### Search over biaxial strain in the (0001) plane for a chosen band gap of InSe (P-6m2)

I want the biaxial strain in the (0001) plane at which InSe (P-6m2) has a band gap of 0.680 eV, to within 0.030 eV. The runs are PBE+D3(BJ) calculations in GPAW 26.7.0. My calculations are restricted to -2, -1, 0 and +2 %, so the answer has to come from those runs.

Starting point: 0 %, giving 0.318 eV. Too low, and the direction is unknown after one run. Second run at +2 %: 0.000 eV. Taking the last two points as a straight line puts the target at roughly -2.3 %, so I go to -2 %, the nearest setting. It gives 0.685 eV. That is inside the tolerance, and I need no further runs.